**Target band gap: a search through crystals of space group C2/m**

Goal: among 13 crystals of space group C2/m, a crystal with a band gap of 1.2 eV (within 0.1 eV). Each candidate was run singly with PBEsol in GPAW. Geometry: relaxed with r2SCAN prior to the calculations recorded here. Candidates, with their mean atomic mass already known:

```
candidate     mean atomic mass (u)
Zn3CoF8                         34
ZnCd5Se6                        92
Zn6SeS5                         53
ZrHfSn2S8                       64
AlCu                            45
ZnCd5S6                         68
Cd5Te3Se2                      110
Mg2GeSn2O8                      37
Cd2Sn3O8                        55
ZnCd5Te6                       116
Nb2O5                           38
Y2Si2O7                         31
ZnCdPb10Te12                   158
```

For crystals of space group C2/m, earlier results showed mean atomic mass and band gap moving in opposite directions: where the mean atomic mass was higher, the band gap was mostly smaller. The candidates were chosen accordingly. Started with ZnCd5Te6, which gave 0.0 eV. Too low, so a crystal with a lower mean atomic mass was taken next: ZnCd5Se6 (mean atomic mass 92 u). It gave 0.0 eV. Below target, so the search went to Cd2Sn3O8, whose mean atomic mass of 55 u is lower. Result: 1.2 eV. That matched the target of 1.2 eV within the tolerance, and the search among crystals stopped here.